What biaxial strain in the (001) plane gives ZrHfTi2O8 (P-1) the wanted band gap

For ZrHfTi2O8 (P-1) I look for the biaxial strain in the (001) plane that brings the band gap to 2.025 eV, give or take 0.007 eV, using PBE in CP2K. I can only run the calculations at -2, -1, 0, +1 and +2 %.

I start at 0 %, which gives 2.075 eV. Too high. With a single run I cannot tell the direction, so I make a second run at +2 %, which gives 2.156 eV.

Drawing a straight line through the last two results, I expect the target near -1.2 %. I run the closest setting, -1 %, and get 2.047 eV. A straight line through the last two runs reaches the target at about -1.6 %. The nearest available setting is -2 %, which gives 2.025 eV. Close enough to 2.025 eV. I stop the search after four runs.